In this example we wanted to know at which share of Li replaced by Na the volume per atom of LiO (P6_3/mmc) reached 12.4 Å³, within 0.2 Å³. We answered this with PBEsol calculations in VASP. We could only run calculations at 0, 25, 50, 87.5 and 100 %, so we limited the search to these settings.

We began with a run at 87.5 %, which gave 11.9 Å³. That was too low. To learn which way the value changed, we ran a second calculation at 50 %, which gave 11.1 Å³. That step took us away from the target. We went the other way, to 100 %, and got 12.4 Å³. Since this was close enough to the target of 12.4 Å³, no further runs were needed.